# The lattice parameter c of Al2SbAs (P3m1) as a function of share of As replaced by P

At which share of As replaced by P does the lattice parameter c of Al2SbAs (P3m1) come to 6.8262 Å, within 0.0060 Å? We answer this with PBE calculations in the unnamed code. Runs are available at 0, 33.3, 66.7 and 100 % and at no other setting.

We start at 33.3 % and obtain 6.9055 Å. Since the value exceeds the target and one run gives no direction, we add a run at 0 %. It returns 6.9482 Å. From the last two runs, a linear estimate puts the target at about 95 %. The run at 100 %, the nearest available setting, returns 6.8254 Å. That meets the target of 6.8262 Å within the tolerance, and the search stops after three runs.

The table that follows summarizes the runs above, ordered as we make them.

```
share replaced (%)   c (Å)
33.3                6.9055
0                   6.9482
100                 6.8254
```